# Ti2Pb2P3Cl3 (P-6m2): matching a target mean nearest-neighbour distance through the pressure

Our goal was a mean nearest-neighbour distance of 2.6279 Å, within 0.0005 Å, for Ti2Pb2P3Cl3 (P-6m2). The question was which pressure gave this, and we found out by calculation with r2SCAN in the unnamed code. We could only run calculations at 0, 0.5, 1 and 1.5 GPa, so we limited the search to these settings.

Our first run was at 0 GPa. It gave 2.6314 Å. We were too high at this stage. Since pressure usually brings the atoms closer together, we moved to 0.5 GPa, on the side that should correct this. That run gave 2.6279 Å. The value lay within the tolerance, and the search was complete after two runs.